We determine, through calculations with MACE-MPA-0 in MACE, the pressure at which the mean nearest-neighbour distance of La2ScAlO6 (P4/mmm) equals 2.0794 Å within 0.0010 Å. Because the runs could be performed only at 0, 2, 4 and 6 GPa, the search for the wanted value is restricted to these settings.

We begin at 0 GPa, which yields 2.0859 Å. The value so far was too high. Because pressure usually brings the atoms closer together, the next run used 2 GPa, which gave 2.0788 Å.

The result falls within the tolerance, which ends the search after two runs. Interpolated between the calculated settings, the point giving exactly 2.0794 Å lies at about 1.83 GPa.